# Candidates from crystals that contain magnesium with a target elastic constant C33

Candidates: 13 crystals that contain magnesium. Target: an elastic constant C33 of 285 GPa, within 10 GPa. Method PBE, code unnamed, one candidate per run. From earlier calculations, the formation energy values are as follows.

```
candidate	structure	formation energy (eV/atom)
Na4Mg2CS2	P4/mmm	-0.166
Mg2HfSiO6	R3	-2.851
Mg2GeSnO6	R3	-2.066
MgZnSe2	P4/mmm	-0.809
MgTi2GeO6	R3	-2.532
Li2MgSn	P4/mmm	-0.284
Mg2TiSiO6	R3	-2.789
Mg2ZrSiO6	R3	-2.835
Mg6Zn2AlN	P4/mmm	0.199
Mg2Zn3Te3Se2	R3m	-0.730
Mg4SiSn3P8	P3m1	-0.261
CaMgTi2P4	P4/mmm	-0.747
Mg6Te2SeS3	P31m	-1.180
```

The choice follows a trend seen in earlier results for crystals that contain magnesium: where the formation energy is higher, the elastic constant C33 is mostly lower.

1. Run 1 is Mg6Zn2AlN. Its elastic constant C33 is 97 GPa.
2. This is too low, so the next candidate has a lower formation energy: Mg2GeSnO6, with -2.066 eV/atom. It gives 282 GPa.

This is the crystal sought, and the search ends.